For GaAlN2 (P-4m2), a band gap of 2.672 eV is wanted, within 0.006 eV. The shear strain between [110] and [001] that gives it is found from PBEsol calculations in VASP. Available settings: 0, +1.5, +3 and +4.5 %. No other settings can be run.

The starting point is 0 %. There, 2.799 eV is found. Too high a value was returned by the first run. That run had been made at an extreme setting. For this reason the remaining candidates all lie on one side, and +1.5 % is taken next. The result is 2.781 eV. Moving on in the same direction, +3 % is tried. It gives 2.735 eV. A straight line through the last two runs reaches the target at about +5.1 %. The nearest available setting is +4.5 %. It gives 2.669 eV. The tolerance is met, so no further runs are needed.

The table below lists each run from the text above. The order is that in which the runs were made.

| strain (%) | band gap (eV) |
|---|---|
| 0 | 2.799 |
| 1.5 | 2.781 |
| 3 | 2.735 |
| 4.5 | 2.669 |